Finding a crystal with a set elastic constant C12 among crystals that contain calcium

The question for this entry: which of 14 crystals that contain calcium has an elastic constant C12 of 67.87 GPa, within 4.00 GPa? We calculate the elastic constant C12 with MACE-MPA-0 in MACE 0.3.16, one candidate at a time.

Before starting, it helps to have the formation energy of each candidate at hand. These values come from earlier calculations:

```
candidate          structure  formation energy (eV/atom)
SrCaZr2O6              Fm-3m                      -3.287
CaGdCuO4                I4mm                      -2.352
Ca6SiBiN2              Fm-3m                      -0.837
CaPb3             Cu3Au type                      -0.322
Ca4As2Se               P-6m2                      -1.154
CaMgPt3O8                R3m                      -1.425
Ca3ZrAs2C              P-6m2                      -0.504
Ca3TiO5               I4/mcm                      -3.085
CaMgZr2P4             P4/mmm                      -0.986
Ca2ZrTaO6             P4/mmm                      -3.069
KCa4AsO3               P-6m2                      -1.976
Rb2Ca2SbAs              P4mm                      -0.829
Ca2LiInO4             P4/mmm                      -2.120
CaSnO3      cubic perovskite                      -2.230
```

Earlier results for crystals that contain calcium show that those with a higher formation energy mostly have a lower elastic constant C12. We use this to guide the choice among the candidates. First up is CaMgPt3O8, with a result of 109.78 GPa. To bring the value down we choose a higher formation energy: Ca3ZrAs2C has -0.504 eV/atom and gives 69.17 GPa. This is within the tolerance, so the search ends with this crystal after two runs.